Strain normal to the plane of GaAlN2 (P-4m2) as a function of biaxial strain in the (001) plane

PBE calculations in VASP locate the biaxial strain in the (001) plane that gives GaAlN2 (P-4m2) a strain normal to the plane of 1.92 %, within 0.20 %. We can run calculations only at -2, -1, +1 and +2 %.

We start at +1 % and obtain -1.08 %.

The current result is too low, and a crystal that is stretched in a plane usually gets thinner across it. The search therefore tries -2 % next and obtains 2.05 %. This is close enough to 1.92 % to meet the tolerance, so no further runs follow.